Picking out one of the crystals of four elements by its longitudinal speed of sound

We have 12 crystals of four elements and want one whose longitudinal speed of sound is 5.4 km/s, plus or minus 0.2 km/s. One candidate at a time, we calculate it with PET-MAD-S 1.6 in UPET. Here's the mean atomic mass of each candidate, known before we start.

<table>
<tr><th>candidate</th><th>structure</th><th>mean atomic mass (u)</th></tr>
<tr><td>Ti2VCN2</td><td>I4/mmm</td><td>31</td></tr>
<tr><td>BaTiAg2Se4</td><td>I222</td><td>90</td></tr>
<tr><td>CdAg2SiSe4</td><td>I-4</td><td>84</td></tr>
<tr><td>LuYP4C4</td><td>P4/m</td><td>44</td></tr>
<tr><td>YSc4InN6</td><td>P2/m</td><td>39</td></tr>
<tr><td>Al6SbAs2P3</td><td>Pm</td><td>44</td></tr>
<tr><td>CsSr2AsI2</td><td>P-6m2</td><td>106</td></tr>
<tr><td>Mg2ZnC3N6</td><td>C2/m</td><td>20</td></tr>
<tr><td>MgZn3Si4N8</td><td>P1</td><td>28</td></tr>
<tr><td>Hf2V2Si3Ge</td><td>Pm</td><td>77</td></tr>
<tr><td>Zn2HgTe2Se</td><td>P3m1</td><td>111</td></tr>
<tr><td>Y6AlGaC2</td><td>Fm-3m</td><td>65</td></tr>
</table>

Earlier results for crystals of four elements show that those with a higher mean atomic mass mostly have a lower longitudinal speed of sound. That gives us a way to choose the next candidate.

Let's begin with CsSr2AsI2. Its longitudinal speed of sound is 2.7 km/s. Too low. We go to a lower mean atomic mass and take Y6AlGaC2, whose mean atomic mass is 65 u. That gives 6.1 km/s. If we draw a straight line through the last two points, the target sits at a mean atomic mass near 73 u. The closest remaining candidate is Hf2V2Si3Ge, at 77 u, which gives 5.7 km/s. A linear estimate from the last two results points to a mean atomic mass of roughly 86 u. So we take CdAg2SiSe4, whose mean atomic mass is 84 u, and get 3.5 km/s. We've now done four runs, and it's worth stepping back. The pattern in the results, together with the search rule, points to a mean atomic mass between 77 u and 84 u. When we check the candidates we haven't run yet, none of them has a value there. So we stop here without a match, and the closest result remains 5.7 km/s for Hf2V2Si3Ge.